# Search over pressure for a chosen density of MoSe2 (P6_3/mmc)

At which pressure does the density of MoSe2 (P6_3/mmc) come to 7.546 g/cm³, within 0.020 g/cm³? This was determined from LDA calculations in Quantum ESPRESSO 7.5. The available settings are limited to 0, 1, 2 and 4 GPa.

A first calculation was made at 0 GPa, giving 7.266 g/cm³. The value so far is too low. Since pressure raises the density, the next run uses 1 GPa, which gives 7.412 g/cm³.

A straight line through the last two runs reaches the target at about 1.9 GPa. The nearest available setting is 2 GPa, which gives 7.533 g/cm³. This falls within the tolerance, so the search is complete after three runs.